Take GaAlAs2 (Pmn2_1). We change its share of As replaced by P until the mean nearest-neighbour distance is 2.395 Å, within 0.005 Å. The calculations are PBEsol, done in Quantum ESPRESSO 7.5. There are runs at 0, 25, 50, 75 and 100 %. Those are the only settings we can use.

Start with 25 %. The value comes out at 2.411 Å.
Too high. With only one point, the direction is unclear. A second run at 75 % gives 2.370 Å.
The last two runs define a straight line. That line reaches the target around 45 %. So we go to 50 %, which gives 2.392 Å.
That result falls inside the tolerance. The search ends here, with three runs in total.

Below is the full list of runs. Each row is one run, in the order it was made.

| share replaced (%) | mean nearest-neighbour distance (Å) |
|---|---|
| 25 | 2.411 |
| 75 | 2.370 |
| 50 | 2.392 |